## What strain along [0001] under uniaxial stress gives MgCdS2 (P3m1) the c-axis lattice thermal conductivity at 300 K we want?

The question here is which strain along [0001] under uniaxial stress brings the c-axis lattice thermal conductivity at 300 K of MgCdS2 (P3m1) to 8.5 W/(m K), within 0.1 W/(m K). We answer it with PET-OMAD-S+D3(BJ) calculations in UPET. The choice is limited to the settings that can actually be calculated, namely -1.5, 0, +1.5 and +3 %.

The first run, at 0 %, gives 7.5 W/(m K). That is too low, and a single run does not show which way to go, so the next run is at −1.5 %. It gives 6.8 W/(m K). Drawing a straight line through the last two results puts the target near +2.1 %. We take +1.5 %, the closest setting on offer, and get 8.5 W/(m K). With this result inside the tolerance, the search is complete after three runs.